Identifying a crystal with a given volume per atom among crystals of two elements

The aim was to find, among 11 crystals of two elements, a crystal whose volume per atom equals 35.6 Å³ to within 0.8 Å³. Each candidate was calculated in turn using RPBE+D3 in GPAW 26.7.0. Below, the candidates are listed together with their previously known mean atomic mass.

| candidate | structure | mean atomic mass (u) |
|---|---|---|
| SnSe2 | P6_3mc | 92 |
| LaB6 | Pm-3m | 29 |
| AlSb | zinc blende | 74 |
| ZnTe | wurtzite | 96 |
| InSe | zinc blende | 97 |
| AlP | zinc blende | 29 |
| AlSb | wurtzite | 74 |
| AlAs | zinc blende | 51 |
| B6P | R-3m | 14 |
| CaO | rock salt | 28 |
| GaP | rock salt | 50 |

For crystals of two elements, previous calculations indicate that those with a higher mean atomic mass mostly also have a larger volume per atom, and the next candidate was chosen on this basis. The first candidate, B6P, gave a volume per atom of 8.8 Å³. With the result below the target, the search moved to InSe, whose mean atomic mass is higher at 97 u, and obtained 35.7 Å³. This crystal thus satisfies the target of 35.6 Å³ and concludes the search.